We search 10 films with (110) faces for an electron affinity of 4.41 eV within 0.10 eV, running LDA in CP2K for one candidate after another. The geometries used here were relaxed with r2SCAN in a separate step.

Previous calculations provide the band gap of every candidate, as listed below.

| candidate | crystal structure | film | band gap (eV) |
|---|---|---|---|
| MgO(110) | rock salt | 14.9 Å | 2.029 |
| Zn2CdS3(110) | Cmc2_1 | 5.8 Å | 2.208 |
| LaVO4(110) | I4_1/amd | 7.9 Å | 2.774 |
| MgSnAs2(110) | I-42d | 8.6 Å | 0.872 |
| RbKIBr(110) | P4/mmm | 10.4 Å | 3.865 |
| Cs3AlF6(110) | Fm-3m | 13.0 Å | 4.860 |
| AlCuS2(110) | I-42d | 3.7 Å | 2.703 |
| ZnS(110) | zinc blende | 9.5 Å | 2.243 |
| ZnSiP2(110) | I-42d | 7.6 Å | 0.943 |
| BSbO4(110) | I4_1/amd | 6.7 Å | 1.372 |

Among films with (110) faces, a larger band gap has mostly gone with a smaller electron affinity in earlier results. The search uses this to pick candidates.

We start with ZnS(110). Its electron affinity comes out as 3.81 eV. Since the value is too low, we choose MgO(110), whose band gap is smaller at 2.029 eV. The result is 2.89 eV. For MgO(110), the result moved the wrong way. The band gap is evidently not the only factor. Since the value is too low, we choose MgSnAs2(110), whose band gap is smaller at 0.872 eV. The result is 4.41 eV. It is the crystal that was looked for, found after three runs.